We look for a crystal among 9 crystals that contain antimony with a transverse speed of sound of 3.810 km/s, to within 0.070 km/s. Each candidate is calculated separately, using LDA in CP2K 2026.2. For every candidate, the mean atomic mass is known beforehand and given below.

```
candidate          mean atomic mass (u)
B4SbAs3 (P-43m)                      49
YSb (rock salt)                     105
AlGa2Sb3 (I-4m2)                     89
SbAsTe2Se (R3m)                     106
InBSbN (P3m1)                        65
In3SbAs2 (I-4m2)                    103
Al2InSbAs2 (P3m1)                    73
ZnGeSb2 (I-42d)                      95
BSb (zinc blende)                    66
```

For crystals that contain antimony, earlier results suggest that the transverse speed of sound is mostly lower when the mean atomic mass is higher. The choice of candidates follows this trend. We start with YSb, which gives 2.552 km/s. The target lies above this result, so the search continues with Al2InSbAs2, which has a lower mean atomic mass of 73 u. It yields 2.571 km/s. That is too low, so the next candidate has a lower mean atomic mass: B4SbAs3, with 49 u. It gives 4.613 km/s. That is too high, so the next candidate has a higher mean atomic mass: BSb, with 66 u. It gives 3.847 km/s. Its result is within the tolerance, so the search stops here with this crystal as the answer.